The question is at which biaxial strain in the (111) plane the strain normal to the plane of FeSi (P2_13) comes to 0.60 %, within 0.10 %. It was answered by calculations with r2SCAN using VASP 6.6.1. The settings available for the runs are limited to -2, -1, +1 and +2 %.

Initially, a value of 1.11 % was obtained at -2 %. Because a crystal that is stretched in a plane usually gets thinner across it, a value that is too high indicates on which side the next setting should lie. Accordingly, -1 % was tried, with a result of 0.54 %. With this, the target was reached to within the tolerance after two runs in total. Interpolation between the runs places exactly 0.60 % at about -1.11 %.